Which pressure gives MoB (Cmcm) a lattice parameter a of 3.126 Å? The tolerance is 0.002 Å. Runs with PET-OMAD-S in UPET settle this. Each run must use one of the settings 0, 2.5, 5 and 10 GPa.

At 5 GPa the result is 3.115 Å.

The result up to now is too low. The relevant fact is that pressure usually shortens the lattice parameters. This points toward 0 GPa. At 0 GPa the value is 3.135 Å.

Drawing a straight line through the last two results gives about 2.3 GPa. The closest setting available is 2.5 GPa. It yields 3.125 Å.

This value counts as a match for the target of 3.126 Å. The search ends here.